For Zr2HfO6 (I4/mmm), we seek the pressure that yields a volume per atom of 10.947 Å³ to within 0.010 Å³, by means of PBE calculations in VASP 6.6.1. The search is restricted to the discrete settings 0, 1.5, 3 and 6 GPa.

The search begins at 0 GPa, where the value is 11.073 Å³. The result to date is too high. It is established that pressure lowers the volume per atom, so the search continues with 3 GPa, for which a value of 10.940 Å³ is obtained. This value meets the target within the tolerance, and no further calculations are required.